### Looking through films that contain platinum to match a required maximum atomic spin moment

I wanted to find out which of 9 films that contain platinum had a maximum atomic spin moment of 2.89 μB, within 0.09 μB. The candidates were calculated one at a time with WC in SIESTA 5.4.2. All crystals had first been relaxed with PBEsol, and these structures were then used for the calculations. The table below lists the density of states near the Fermi level of each candidate, taken from earlier calculations.

| candidate | crystal structure | film | DOS within 0.2 eV of the Fermi level (states/eV per atom) |
|---|---|---|---|
| FePt(110) | P4/mmm | 9.5 Å | 0.841 |
| Fe2PdPt(110) | Pmmm | 8.7 Å | 0.876 |
| Fe2CoPt(001) | Cmcm | 4.1 Å | 0.793 |
| CrPtTe2(11-20) | P-3m1 | 6.2 Å | 0.645 |
| Fe2Ni3Pt(110) | P4/mmm | 3.6 Å | 1.094 |
| NiPt2(0001) | CdI2 type | 6.5 Å | 1.453 |
| Fe2NiPt(110) | Pmmm | 6.4 Å | 0.866 |
| Fe3Pt(111) | Cu3Au type | 10.6 Å | 1.161 |
| NiPt(110) | P4/mmm | 9.5 Å | 1.560 |

Since earlier results for films that contain platinum mostly paired a higher density of states near the Fermi level with a smaller maximum atomic spin moment, this was used to decide which candidate to try.

The search began with Fe2NiPt(110). Its maximum atomic spin moment came out as 2.99 μB.

Since the result was above the target, I moved to a higher density of states near the Fermi level and took Fe2PdPt(110) (0.876 states/eV per atom). This gave 3.09 μB.

With Fe2PdPt(110), the value moved away from the target instead of toward it. This showed that the density of states near the Fermi level alone did not decide the result, and the search was continued. Since the result was above the target, I moved to a higher density of states near the Fermi level and took Fe2Ni3Pt(110) (1.094 states/eV per atom). This gave 3.06 μB.

To bring the value down, a candidate with a higher density of states near the Fermi level was needed. The choice was Fe3Pt(111), at 1.161 states/eV per atom, and its result was 2.93 μB.

Since this was close enough to 2.89 μB, this crystal was the one looked for and the search ended after four runs.